Among 13 crystals that contain titanium, one with a density of 10.549 g/cm³ to within 0.200 g/cm³ was sought. Candidates were calculated one at a time with PBEsol in SIESTA.

Already available for all candidates is the mean atomic mass, as listed here.

```
candidate,structure,mean atomic mass (u)
HfTi3O8,Cm,38
Ti4CN3,C2/m,31
TiO2,R32,27
TiPd3,Cu3Au type,92
SrTiO3,P4mm,37
TiTaC,P3m1,80
Ti2Ni,antifluorite,51
Ti2TaMoSi4,Pmm2,61
Zr2TiSnO8,C222,40
TiAl4W,Fdd2,57
TiO2,rutile,27
TiSeS,Cm,53
HfTiO4,R-3m,48
```

Since, for crystals that contain titanium, a higher mean atomic mass has mostly been found together with a higher density, this trend served as a guide for the choice. The first candidate is TiAl4W, with a calculated density of 5.113 g/cm³. Since the value falls short, a candidate with a higher mean atomic mass comes next. That is TiPd3 (92 u), which gives 10.588 g/cm³. Hence this crystal is the one being looked for, and no further candidates need to be examined.